### The band gap of Sc2GaInO6 (R3) as a function of strain along [0001] under uniaxial stress

We want to find the strain along [0001] under uniaxial stress at which Sc2GaInO6 (R3) has a band gap of 3.278 eV, to within 0.005 eV. The calculations use PBEsol in Quantum ESPRESSO. Calculations can be done at -3, -2, -1 and 0 % and at no other settings.

Our first calculation is at 0 %, and it gives 3.301 eV. We started at the edge of the range and landed too high. From here the search can only go one way, so we try -2 %. This gives 3.243 eV. The last two runs, joined by a straight line, point to roughly -0.8 %. We take -1 %, the nearest option, which gives 3.278 eV. This lands close enough to 3.278 eV, and we stop.